We search 9 crystals of two elements for one with a band gap of 2.17 eV, give or take 0.10 eV, running optB86b-vdW in VASP for one candidate at a time. The structures come from an earlier relaxation with r2SCAN+D3(BJ), a different method from the one used here.

The mean atomic mass is already known for every candidate:

| candidate | structure | mean atomic mass (u) |
|---|---|---|
| ZrS2 | P6_3mc | 52 |
| NbS2 | Cmcm | 52 |
| TiS2 | P6_3mc | 37 |
| GaSe | P6_3/mmc | 74 |
| GeF4 | C2/c | 30 |
| PtAs2 | P-3m1 | 115 |
| PtP2 | CdI2 type | 86 |
| CS2 | R-3c | 25 |
| Se2C | R-3c | 57 |

The choice follows a trend from earlier results: in crystals of two elements, the mean atomic mass and band gap mostly move in opposite directions, so a higher mean atomic mass points to a smaller band gap. We start with GeF4 and get 5.73 eV. Above target, so a higher mean atomic mass is next: PtP2 (86 u) gives 0.00 eV. We fit a straight line to the last two results and find a mean atomic mass of about 65 u. Among the rest, Se2C (57 u) is nearest. It gives 2.12 eV. That settles it. This crystal is the one sought, found after three runs.